Screening crystals that contain niobium for a target density of states near the Fermi level

We search 8 crystals that contain niobium for one with a density of states near the Fermi level of 0.244 states/eV per atom within 0.008 states/eV per atom, calculating density of states near the Fermi level with PBE in SIESTA for one candidate at a time. Previously calculated mean nearest-neighbour distances for all candidates are as follows.

\begin{tabular}{lrr}
\hline
candidate & structure & mean nearest-neighbour distance (Å) \\
\hline
Ta2NbCN2 & P-6m2 & 2.2362 \\
SrCaNb2O6 & P4/mmm & 2.1831 \\
Zr2HfNbN4 & I-4m2 & 2.2616 \\
Nb2SnC & P6\_3/mmc & 2.4085 \\
HfNbC2 & R-3m & 2.2718 \\
Li4NbO4 & I4/m & 1.9546 \\
Ta2Nb & P-3m1 & 2.8524 \\
TiTa2Nb2C5 & Cm & 2.2046 \\
\hline
\end{tabular}

Candidates are ordered using a trend found earlier for crystals that contain niobium, in which a larger mean nearest-neighbour distance mostly goes with a higher density of states near the Fermi level.

The search starts with TiTa2Nb2C5: 0.310 states/eV per atom. The next candidate, SrCaNb2O6, has a smaller mean nearest-neighbour distance of 2.1831 Å, chosen because the last result was too high. Its result is 0.244 states/eV per atom. As this result lies within tolerance of the target value, this crystal is the one sought.